To find which of 12 crystals that contain arsenic reaches an effective hole mass of 0.212 mₑ (within 0.007 mₑ), candidates were run one by one with r2SCAN in VASP 6.6.1. Earlier calculations give the minimum direct gap for every candidate, as listed below.

| candidate | structure | minimum direct gap (eV) |
|---|---|---|
| GaIn2AsP2 | Cc | 0.97 |
| BaBe2As2 | I4/mmm | 0.53 |
| AlBAsN | R3m | 1.05 |
| ScNiAs | half-Heusler | 1.35 |
| ZnSiAsP | Cc | 1.43 |
| Al2InAsP2 | I-4m2 | 2.12 |
| BaSrAs2O6 | Cm | 2.21 |
| Al2In2Sb3As | Pmm2 | 0.73 |
| In2BAsP2 | Imm2 | 0.92 |
| Ga2CdGeAs4 | I-42m | 0.42 |
| Zn2Ge2AsP3 | C2 | 1.51 |
| Al2Ga2SbAs2P | Aem2 | 1.16 |

As earlier results for crystals that contain arsenic show, a larger minimum direct gap usually means a larger effective hole mass. Candidates are chosen with this in mind. The first candidate is Ga2CdGeAs4, and its effective hole mass comes out as 0.084 mₑ. That is too low, so a crystal with a larger minimum direct gap is next: Al2In2Sb3As, with a minimum direct gap of 0.73 eV. It gives 0.124 mₑ. On a linear estimate, the target corresponds to a minimum direct gap of about 1.41 eV. Running ZnSiAsP, the closest remaining candidate at 1.43 eV, gives 0.238 mₑ. The next choice follows a straight line through the last two results, which reaches the target at a minimum direct gap near 1.27 eV. Nearest remaining is ScNiAs (1.35 eV), with 0.272 mₑ. Against expectation, ScNiAs lands further from the target. Minimum direct gap alone does not decide the outcome, and the search goes on. With the result too high, the search moves to Al2Ga2SbAs2P, whose minimum direct gap is 1.16 eV, a smaller value. It yields 0.207 mₑ. The crystal meets the requirement, so no further candidates are checked. Total: five runs.